Search over share of Cl replaced by I for a set Young's modulus of NaCl (rock salt)

Question: at which share of Cl replaced by I does the Young's modulus of NaCl (rock salt) reach 23.5 GPa, within 0.7 GPa? Calculations with PBE in VASP are used to find out. The available settings are 0, 25, 75 and 100 %, and no others can be run.

First run at 100 %: 21.8 GPa.

With the first run at the end of the range and the result too low, the search can only go one way. 75 % comes next and gives 23.7 GPa. This meets the target of 23.5 GPa. Search ends.